Locating a target electron affinity among films that contain oxygen

Which of the 11 films that contain oxygen reaches an electron affinity of 3.593 eV, within 0.100 eV? To answer this, r2SCAN+D4 calculations in VASP 6.6.1 are run for one candidate at a time. The crystal structures had been relaxed with PBEsol before these calculations. Listed below is the band gap of every candidate, as obtained in earlier calculations.

```
candidate,crystal structure,film,band gap (eV)
In2O3(0001),R-3c,9.7 Å,1.963
LiAlO2(11-20),R-3m,4.2 Å,3.103
CdBiBrO2(010),P2_1/m,8.4 Å,3.321
BeO(11-20),wurtzite,10.8 Å,6.851
SiO2(001),P4_32_12,7.0 Å,4.197
Bi2SeO2(101),I4/mmm,3.7 Å,1.976
Al2O3(0001),R-3c,4.3 Å,4.074
CdO(11-20),wurtzite,7.3 Å,1.017
LiGaO2(11-20),R-3m,8.7 Å,3.173
Mg2ZnO3(10-10),P-3m1,10.4 Å,0.353
TeO2(101),P4_32_12,8.1 Å,2.659
```

Earlier results for films that contain oxygen show that those with a larger band gap mostly have a smaller electron affinity, and this guides the choice.

1. First in line is Al2O3(0001), whose electron affinity is 1.755 eV.
2. With the result too low, In2O3(0001) is chosen for its smaller band gap of 1.963 eV. It yields 4.815 eV.
3. From a linear estimate through the last two results, the target lies near a band gap of 2.806 eV. The closest remaining candidate is TeO2(101), at 2.659 eV, which gives 3.616 eV.

Its value matches the target of 3.593 eV within the tolerance, so the search ends here.